Goal: a longitudinal speed of sound of 5.12 km/s, with a tolerance of 0.10 km/s. Candidates: 14 crystals that contain calcium. Method: PET-OMat-S in UPET, one crystal per run. Below, the volume per atom of each candidate, taken from earlier calculations.

```
candidate            volume per atom (Å³)
CaGa2H2 (P-3m1)                     14.45
CaFe2PbO6 (P4/mmm)                  11.69
CaLiBi (P4/nmm)                     26.88
Ca2TiCoO6 (P4/mmm)                  11.06
BaCaWMoO8 (I-4)                     15.56
Ca3Ag3SbAs2 (P-62m)                 22.96
CaAuSb (P6_3mc)                     25.45
CaMnFeP2 (I-4m2)                    14.71
SrCaTe2 (P4/mmm)                    35.51
Ca2ZnGe3H2 (Pm)                     17.82
Ca6PbBiN2 (Fm-3m)                   23.84
CaCdO2 (P-4m2)                      17.49
CaPd (CsCl type)                    22.19
CaZn2CdO4 (Amm2)                    15.45
```

Earlier results for crystals that contain calcium show that a larger volume per atom mostly goes with a lower longitudinal speed of sound. This guides the choice.

First up: CaMnFeP2. Result: 6.24 km/s. Too high. A crystal with a larger volume per atom comes next: CaPd, at 22.19 Å³. It gives 3.47 km/s. Joining the last two results by a straight line points to a volume per atom of roughly 17.73 Å³. Ca2ZnGe3H2 lies nearest with 17.82 Å³ and yields 4.37 km/s. Too low. A crystal with a smaller volume per atom comes next: CaZn2CdO4, at 15.45 Å³. It gives 5.10 km/s. Done in four runs: this crystal is the one that was looked for.